Search across 9 crystals of space group C2/m. Target band gap: 5.63 eV ± 0.10 eV. Each candidate is run with PBE0 in VASP. Geometry came from a prior PBE relaxation.

Mean atomic mass is already known for all candidates:

| candidate | mean atomic mass (u) |
|---|---|
| V2Mn2O7 | 29 |
| Mg5ZnO6 | 24 |
| ZrSi3O8 | 25 |
| Hf3TiO8 | 59 |
| AlInCu2O4 | 42 |
| YTaPb2S6 | 88 |
| TaPb2AsS6 | 86 |
| NaZr2BiO6 | 51 |
| TiGe3O8 | 33 |

Earlier results on crystals of space group C2/m show a trend: where mean atomic mass is higher, band gap is mostly smaller. Candidates are chosen with this in mind.

Starting with YTaPb2S6, the band gap comes out as 2.10 eV. This lies below the target. A crystal with a lower mean atomic mass is tried next: AlInCu2O4, at 42 u. The result is 2.92 eV. The result is below target, so Mg5ZnO6, with a lower mean atomic mass of 24 u, is next. It gives 5.87 eV. A straight line through the last two results puts the target at a mean atomic mass of about 25 u. Closest remaining: ZrSi3O8 (25 u), giving 5.57 eV. That matches the target of 5.63 eV, so this crystal is the answer. Search closed after four runs.